**Locating the strain along [110] under uniaxial stress at which Al2SbAs (P4/mmm) attains a prescribed volume per atom**

Calculations with r2SCAN+SOC in the unnamed plane-wave code are used to determine the strain along [110] under uniaxial stress at which Al2SbAs (P4/mmm) attains a volume per atom of 21.30 Å³, to within 0.02 Å³. The search is confined to the settings -1.2, 0, +1.2 and +2.4 %, since these are the only ones at which a run can be made.

At 0 %, the starting point, the result is 21.02 Å³. It is known that stretching a crystal usually gives it more volume. With the current value too low, this fixes the side on which the search must continue, and the run with +1.2 % returned 21.15 Å³. Taking the last two results as lying on a straight line gives an estimate of about +2.6 % for the target. The closest setting available is +2.4 %, where the calculation gives 21.30 Å³. The value is within the tolerance, so the search stops at this point.